The task is to find, among 11 point defects in crystals that contain gold, a crystal with a defect formation energy of 0.360 eV, within 0.090 eV. Each candidate is calculated in turn with PBEsol in GPAW.

From earlier calculations we already know the outward shift of the neighbours of each candidate:

```
candidate,crystal structure,defect,mean outward shift of neighbours (Å)
Na3AuS2,R-3c,"S vacancy, cell of 23 atoms",-2.005
YAu,CsCl type,"Y vacancy, cell of 31 atoms",0.184
GaInAu,half-Heusler,"Ga-on-Au antisite, cell of 24 atoms",0.032
Ga2Au,antifluorite,"Ga-on-Au antisite, cell of 24 atoms",0.030
Li4Au2SiSn,R3m,"Au vacancy (11-fold site), cell of 31 atoms",-0.042
MnAuSn,half-Heusler,"Au vacancy, cell of 23 atoms",-0.184
Li4GaAu2As,R3m,"Au-on-Li antisite (next to 3 As, 4 Au, 3 Ga and 4 Li), cell of 32 atoms",0.019
Ca2AuAs,Immm,"Au-on-Ca antisite, −3% biaxial strain in the (110) plane, cell of 32 atoms",-0.070
AgAuTe4,P2/c,"Ag-on-Au antisite, cell of 24 atoms",0.026
CoAu3,Cu3Au type,"Co vacancy, cell of 31 atoms",-0.010
Al2Au,I4/mcm,"Al-on-Au antisite, cell of 24 atoms",0.014
```

Earlier results give us a hint for point defects in crystals that contain gold. Those whose outward shift of the neighbours is larger mostly have a defect formation energy that is lower, so we pick candidates with that in mind.

We start with the S vacancy in Na3AuS2, whose defect formation energy comes out as 2.752 eV. Too high. We move to the Au vacancy in MnAuSn, whose outward shift of the neighbours is larger at -0.184 Å, and get 1.627 eV. With the result above the target, the next choice is the Y vacancy in YAu, which has a larger outward shift of the neighbours of 0.184 Å. Its result is 0.386 eV. This crystal is the one we were looking for, and the search stops here.